**Target bulk modulus among crystals that contain oxygen**

This search goes through 12 crystals that contain oxygen to find a bulk modulus of 69 GPa within 5 GPa. The calculations use MACE-MPA-0 in MACE 0.3.16, one candidate at a time.

The table below gives the formation energy of each candidate. All values come from earlier calculations.

| candidate | formation energy (eV/atom) |
|---|---|
| Ba2SrHf3O9 (Pmm2) | -3.53 |
| BaPt3O6 (Cmmm) | -1.07 |
| HfTaO4 (R-3m) | -3.11 |
| Zn2AgBiO4 (Pmc2_1) | -0.96 |
| Ti4In2NO (P-3m1) | -1.25 |
| Ta4Nb2O15 (Cm) | -2.87 |
| Mg2ZrSnO6 (P4/mmm) | -2.10 |
| Na12CuAgAu2O8 (Amm2) | -1.18 |
| Mg4GeSnO8 (P3m1) | -2.32 |
| YScAl2O6 (P4/mmm) | -3.17 |
| ZrHfSn2O6 (R3m) | -2.64 |
| Zn6CuO7 (Imm2) | -1.41 |

Earlier results for crystals that contain oxygen show that those with a higher formation energy mostly have a lower bulk modulus. This guides the choice among the candidates. Candidate 1 is Ba2SrHf3O9. Its bulk modulus is 159 GPa. The value lies above the target. The next choice is Mg2ZrSnO6, with a higher formation energy of -2.10 eV/atom. It gives 166 GPa. The result for Mg2ZrSnO6 moved away from the target, against the rule of thumb. The formation energy is therefore not all that counts. Since the value is too high, Zn2AgBiO4 is taken next for its higher formation energy of -0.96 eV/atom. The result is 70 GPa. The result agrees with the target of 69 GPa within the tolerance. This crystal is the one looked for.